Tuning the electronic permittivity of V2MoO8 (Cmm2) by strain along [100] under uniaxial stress

Target: electronic permittivity of V2MoO8 (Cmm2) equal to 5.71 ± 0.01, varying the strain along [100] under uniaxial stress. Method: r2SCAN, run in the unnamed plane-wave code. Only the settings -1, 0, +1 and +2 % can be computed.

The search begins at -1 %, where the value obtained is 5.57.

An extreme setting was used first and gave a value below the target. The search is thus confined to the settings on the opposite side, of which 0 % is taken next. It yields 5.65.

A straight line through the last two runs reaches the target at about +0.7 %. The nearest available setting is +1 %, which gives 5.71.

With this result the target of 5.71 is reached within the tolerance, and the search stops.